One of 10 crystals with the zinc-blende structure is to be found whose band gap is 1.15 eV, to within 0.06 eV. WC calculations in Quantum ESPRESSO treat one candidate at a time. Relaxation of the structures was done first, with PBE.

Each candidate's mean atomic mass, known in advance, is given below.

| candidate | mean atomic mass (u) |
|---|---|
| GeSn | 95.7 |
| TiGe | 60.2 |
| AlP | 29.0 |
| BiSb | 165.4 |
| TaGe | 126.8 |
| InN | 64.4 |
| GaN | 41.9 |
| BP | 20.9 |
| InP | 72.9 |
| SiC | 20.0 |

Since earlier results for crystals with the zinc-blende structure mostly pair a higher mean atomic mass with a smaller band gap, the search is guided by the mean atomic mass.

First candidate: TiGe, with 0.21 eV. The value falls short of the target, so the choice moves to a lower mean atomic mass. SiC (20.0 u) gives 1.27 eV. Linear estimate from the last two results: mean atomic mass about 24.6 u. The nearest remaining candidate, BP at 20.9 u, gives 1.14 eV. This matches the target of 1.15 eV, so this crystal is the one sought. The search ends after three runs.